This search determined the biaxial strain in the (001) plane at which the magnetocrystalline anisotropy energy of FeNiPd2 (P4/mmm) equalled -0.001 meV/atom within 0.001 meV/atom, using r2SCAN in the unnamed plane-wave code. The runs were restricted to the following settings: -1, 0, +1 and +2 %.

A first calculation at 0 % yielded 0.011 meV/atom.

The result was too high, and by itself it could not show the direction to take. A run at +2 % followed and gave -0.001 meV/atom.

The target of -0.001 meV/atom was thereby met within the tolerance, and the search ended after two runs.